# The share of Te replaced by Se required for a chosen density in Ag2As2Te3S3 (Cm)

Find the share of Te replaced by Se for which the density of Ag2As2Te3S3 (Cm) is 5.852 g/cm³, to within 0.010 g/cm³. The density comes from LDA calculations in the unnamed plane-wave code. The available settings are 0, 33.3, 66.7 and 100 %. There are no runs at any other setting.

The first calculation, at 100 %, yields 5.541 g/cm³. Too low at an extreme setting means the search can only move one way. The next run uses 33.3 % and returns 5.859 g/cm³. Inside the tolerance. The search finishes after two runs.